Among 8 single layers that contain phosphorus, the one with an ionisation energy of 4.5 eV, within 0.1 eV, was sought by calculating one candidate after another with LDA in CP2K 2026.2.

For each candidate, the band gap is already known from previous calculations and is shown below.

```
candidate  band gap (eV)
B2PN               1.759
B4P3N              1.453
GeSnPI             1.015
AlBP2              1.625
AsP                0.436
GaP                1.350
SbP                0.326
SiP                1.858
```

Earlier results for single layers that contain phosphorus show that those with a larger band gap mostly have a higher ionisation energy, and this guided the choice of candidates.

Starting with SiP, the calculation yields 6.0 eV. The value is too high, which points to a crystal with a smaller band gap, and SbP, whose band gap is 0.326 eV, yields 4.3 eV. A linear estimate based on the last two results suggests a band gap of about 0.506 eV. The nearest remaining candidate is AsP, at 0.436 eV, with a result of 4.5 eV. This is the crystal the search was looking for, so no further candidates were examined.